There are 9 candidates, all films with (100) faces. The goal is a surface energy of 1.4 J/m², with a tolerance of 0.1 J/m². Calculations use PBEsol+D3(BJ) in SIESTA, one crystal at a time.

The mean nearest-neighbour distance of every candidate is known from earlier calculations. It is listed below.

| candidate | crystal structure | film | mean nearest-neighbour distance (Å) |
|---|---|---|---|
| SbO2(100) | C2/c | 8.7 Å | 2.033 |
| Cd2TeSe(100) | Pmn2_1 | 4.4 Å | 2.638 |
| ZnO(100) | P4_2/mnm | 8.3 Å | 1.893 |
| In2PBr(100) | Pmn2_1 | 8.3 Å | 2.613 |
| Si3GeO8(100) | Cmmm | 9.1 Å | 1.753 |
| AlIn2Sb3(100) | I-4m2 | 6.9 Å | 2.753 |
| Zn3SeS2(100) | Imm2 | 9.6 Å | 2.314 |
| ZnHgF4(100) | Cmmm | 14.0 Å | 2.072 |
| ZnCdO2(100) | Pmn2_1 | 5.1 Å | 1.990 |

Earlier results for films with (100) faces show a trend. Those with a larger mean nearest-neighbour distance mostly have a lower surface energy. This guides the choice. The search starts with Zn3SeS2(100). The result is 0.8 J/m². Too low. ZnCdO2(100), with a smaller mean nearest-neighbour distance of 1.990 Å, comes next. It yields 1.4 J/m². This is the crystal sought. The search ends.